The task is to find, among 11 crystals of space group Pmmm that contain germanium, one with a mean nearest-neighbour distance of 2.838 Å, to within 0.040 Å. Each candidate is calculated separately with PET-OMat-S in UPET.

For all candidates the mean atomic mass is known beforehand. The table below gives it.

| candidate | mean atomic mass (u) |
|---|---|
| ZrHfGe2O8 | 45.2 |
| Ta3Ge5 | 113.2 |
| HfTiSiGe | 81.8 |
| CsGeI2Cl | 99.0 |
| ZnGeB4 | 30.2 |
| Ti4Si3Ge | 43.5 |
| Ti3GeO8 | 28.7 |
| Ta2ZnGe | 125.0 |
| V2SiGe | 50.6 |
| TiVGe2 | 61.0 |
| HfSi2GeO8 | 36.3 |

For crystals of space group Pmmm that contain germanium, previous results suggest a simple guide: where the mean atomic mass is higher, the mean nearest-neighbour distance is mostly larger as well. The candidates are picked with this in mind. The first calculation, for Ti4Si3Ge, gives a mean nearest-neighbour distance of 2.621 Å. That is too low, so the next candidate has a higher mean atomic mass: TiVGe2, with 61.0 u. It gives 2.590 Å. The rule of thumb fails for TiVGe2, whose result lies further from the target. Something besides the mean atomic mass plays a part, and the search continues. Since the result lies below the target, we turn to a crystal with a higher mean atomic mass. This is HfTiSiGe, at 81.8 u, and it gives 2.688 Å. A straight line through the last two results puts the target at a mean atomic mass of about 113.6 u. Of the candidates left, Ta3Ge5 comes nearest (113.2 u), and it gives 2.652 Å. Contrary to the rule of thumb, Ta3Ge5 takes the value further from the target. Clearly the mean atomic mass is not the only factor, and we go on. Since the result lies below the target, we turn to a crystal with a higher mean atomic mass. This is Ta2ZnGe, at 125.0 u, and it gives 2.852 Å. With this result the search is complete, and this is the crystal that was looked for.